The minimum direct gap of crystals of three elements and the search for a target value

The question is which of 14 crystals of three elements reaches a minimum direct gap of 0.42 eV, with a tolerance of 0.10 eV. rev-vdW-DF2 calculations in CP2K test one candidate at a time. The calculations start from structures already relaxed with r2SCAN+D3(BJ). Already available for each candidate is its mean atomic mass, as follows.

```
candidate          mean atomic mass (u)
Ga8Te3Se5 (P3m1)                  83.46
Hf4SeS7 (P3m1)                    84.78
Sb2Te2Se (R3m)                   115.54
W2Se3S (Cm)                      106.11
Sn2SeS3 (P3m1)                    68.76
W2SeS3 (Cm)                       90.47
AlB7As8 (Fmm2)                    43.88
AlBN2 (Pmm2)                      16.45
MoTeSe (P6_3mc)                  100.84
NbCl3O (P4_2/mnm)                 43.05
MoSeS (Cm)                        68.99
Ge2H2O3 (R-3)                     27.90
AlB7N8 (Fmm2)                     13.42
WMoSe4 (C2/m)                     99.28
```

For crystals of three elements, earlier results show that the minimum direct gap is mostly smaller when the mean atomic mass is higher, so the next candidate is chosen with that in mind.

1. Sn2SeS3 comes first. Its minimum direct gap is 1.14 eV.
2. Since the value is too high, W2SeS3 follows, with its higher mean atomic mass of 90.47 u. The result is 1.59 eV.
3. Contrary to the rule of thumb, W2SeS3 lands further from the target. Mean atomic mass alone does not decide the outcome, and the search continues. Since the value is too high, Sb2Te2Se follows, with its higher mean atomic mass of 115.54 u. The result is 0.42 eV.

Its result matches the target of 0.42 eV within the tolerance, and the search stops after three runs.